Which of these 10 point defects in crystals that contain indium has a change in volume per atom of -2.489 %, within 0.200 %? We calculate the change in volume per atom one candidate at a time with GFN1-xTB in tblite 0.8.0. Earlier calculations already give the distance to the site's neighbours of each candidate, listed below.

| candidate | crystal structure | defect | mean distance to neighbours (Å) |
|---|---|---|---|
| In7As4P3 | R3 | Te-doped, cell of 28 atoms | 2.85 |
| AlInP2 | Cm | Pb-doped, cell of 32 atoms | 2.65 |
| AlGa4In3P8 | Pm | Zn-doped, cell of 32 atoms | 2.50 |
| AlGaIn2P4 | R3m | 6.25% Te | 2.80 |
| AlGaInP3 | Imm2 | Sb-doped, cell of 30 atoms | 2.68 |
| In4AsP3 | Amm2 | Sb-doped, cell of 32 atoms | 2.78 |
| Ga4InAs5 | R3m | Mg-doped, cell of 40 atoms | 2.48 |
| In5As2P3 | I-4m2 | 10% Si | 2.26 |
| In3AsP2 | Cm | 8.33% Ru | 2.32 |
| AlIn2AsP2 | I-4m2 | S-doped, cell of 30 atoms | 2.61 |

Previous calculations on point defects in crystals that contain indium show a pattern: where the distance to the site's neighbours is larger, the change in volume per atom is mostly larger as well. This steers our choice. Our first calculation, for Sb-doped In4AsP3, gives 1.095 %. Too high. Going to a smaller distance to the site's neighbours, we tried Mg-doped Ga4InAs5 (2.48 Å) and got -0.549 %. The value is too high, so we went for In5As2P3 with 10% Si, which has a smaller distance to the site's neighbours of 2.26 Å. It gives -3.075 %. From the last two points, a straight line suggests a distance to the site's neighbours of about 2.31 Å. We picked In3AsP2 with 8.33% Ru, the closest remaining candidate at 2.32 Å, and got -2.350 %. With that, we have found the crystal we wanted, and no further candidates need checking.